Target density of PbTiO3 (P4mm) and the corresponding strain along [110] under uniaxial stress

The question is at which strain along [110] under uniaxial stress the density of PbTiO3 (P4mm) comes to 7.77 g/cm³, within 0.01 g/cm³. It was answered by calculations with r2SCAN using VASP. Only the values -1.6, -0.8, 0, +0.8 and +1.6 % can be sampled in the calculations.

The search was begun at 0 %, where 7.71 g/cm³ was obtained.

As the value was too low and the direction of change was not yet known, a second run was made at −0.8 %. It gave 7.65 g/cm³.

By a linear estimate, the target is reached at about +0.80 %. The run at the nearest setting, +0.8 %, yielded 7.77 g/cm³.

The value agrees with the target of 7.77 g/cm³ within the tolerance, and the search was therefore stopped after three runs.